Screening crystals of space group P3m1 for a crystal with a given band gap

Among 9 crystals of space group P3m1, we look for one with a band gap of 2.498 eV, to within 0.100 eV. Calculations use LDA in CP2K, one candidate per run.

For each candidate, the mean atomic mass is known in advance:

```
candidate    mean atomic mass (u)
Bi2SbS3                       106
YAl3N4                         28
Ga2BAs3                        63
AlGaB2N4                       22
Al3Ga5As5N3                    53
In4SbAs3                      101
GaBN2                          27
Ga2BSb3                        86
Al3Sb2As                       67
```

We choose candidates with one rule in mind: in earlier results for crystals of space group P3m1, those with a higher mean atomic mass mostly had a smaller band gap. The first candidate is Ga2BSb3, with a band gap of 0.000 eV. Because the result is too low, YAl3N4 is calculated next. Its mean atomic mass of 28 u is lower, and it yields 2.470 eV. This crystal meets the target, and the search ends after two runs.